We look for the share of Ge replaced by C at which Si4Ge3Sn (Pm) has a volume per atom of 16.184 Å³. A difference of 0.500 Å³ is allowed. The runs use PET-MAD-S 1.6 in UPET 0.3.1. Only a fixed set of settings can be used. These are 0, 33.3, 66.7 and 100 %.

At 0 %, the first run gives 22.785 Å³. The first run used the setting at one end of the range, and its result was too high. Only settings on one side remain. The next run uses 66.7 % and gives 16.189 Å³. This meets the target. The search is over after two runs.